The task is to determine the biaxial strain in the (001) plane at which the band gap of Ge2SiN4 (P2_1/m) reaches 4.361 eV, within 0.010 eV. This is addressed by calculations with HSE06@PBE in GPAW 26.7.0. Structural relaxation was carried out in advance with r2SCAN, not with the method used for the values reported here. Calculations are available only at the following settings: 0, +0.5, +1 and +1.5 %.

At 0 %, the initial run gives 4.438 eV. The first run used the setting at one end of the available range, and its result was too high. Only settings on one side therefore remain, and the next run uses +0.5 %. It gives 4.364 eV. This is within the tolerance of the target, and the search ends.